Using PBEsol in the unnamed plane-wave code, we search 13 crystals that contain titanium for one with a density of states near the Fermi level of 0.579 states/eV per atom, allowing a deviation of 0.040 states/eV per atom. Candidates are calculated one at a time.

Earlier calculations give the volume per atom for every candidate, as shown in the following table.

| candidate | structure | volume per atom (Å³) |
|---|---|---|
| TiWO4 | Imm2 | 16.045 |
| HfTi2MoN4 | Pmm2 | 9.931 |
| HfTiC | Cmmm | 14.390 |
| Ti3NbN4 | Pm-3m | 9.639 |
| Ti2Cu | I4/mmm | 14.840 |
| Ti2Nb | Cmcm | 16.985 |
| TiTaMo2 | Cmm2 | 16.020 |
| Hf2TiNbC4 | C2/m | 11.332 |
| Ti3AlN4 | R-3m | 9.081 |
| TiAs | NiAs type | 17.082 |
| TiPt | P2_1/m | 15.137 |
| ZrTiSi2 | Pmc2_1 | 16.003 |
| Ti6Ta | I4/mmm | 16.666 |

Earlier results for crystals that contain titanium show that those with a larger volume per atom mostly have a higher density of states near the Fermi level. We use this to guide the choice of the next candidate. The first candidate is Ti3NbN4, with a density of states near the Fermi level of 0.421 states/eV per atom. The value lies below the target. We therefore choose a crystal with a larger volume per atom, namely HfTi2MoN4 (9.931 Å³), which gives 0.482 states/eV per atom. The value falls short of the target, so we go to a larger volume per atom. For Hf2TiNbC4 (volume per atom 11.332 Å³), the result is 0.235 states/eV per atom. For Hf2TiNbC4, the value moved away from the target, contrary to the rule of thumb. This shows that the volume per atom does not decide everything, and we continue. Since the result is below the target, we look for a larger volume per atom. HfTiC, at 14.390 Å³, gives 0.588 states/eV per atom. Since this is close enough to 0.579 states/eV per atom, we have found the crystal and stop here after four runs.